Which of 11 crystals of space group Fm-3m that contain hydrogen has a band gap of 1.64 eV, within 0.09 eV? The band gap is calculated for one candidate at a time with PBEsol in VASP 6.6.1. Previous calculations give the following formation energies for the candidates.

\begin{tabular}{lr}
\hline
candidate & formation energy (eV/atom) \\
\hline
Sr2FeH6 & -0.5792 \\
Rb2GaAuH6 & -0.0741 \\
InBiH6 & 0.3802 \\
HgGeH6 & 0.3295 \\
Cs2MnH6 & -0.1234 \\
ScBiH6 & 0.2272 \\
Cs2TiInH6 & -0.0243 \\
CsB3H3 & -0.3043 \\
Cs2AlInH6 & -0.1353 \\
Zn2FeH6 & 0.0072 \\
K2NaAlH6 & -0.2749 \\
\hline
\end{tabular}

The selection is guided by a trend seen in earlier results for crystals of space group Fm-3m that contain hydrogen: those with a higher formation energy tend to have a smaller band gap.

CsB3H3 is calculated first. Its band gap is 4.11 eV. The last value being too high, ScBiH6 follows, with a higher formation energy of 0.2272 eV/atom. It returns 1.59 eV. Since the value is sufficiently close to the target of 1.64 eV, this is the crystal that was being looked for. The search required two runs.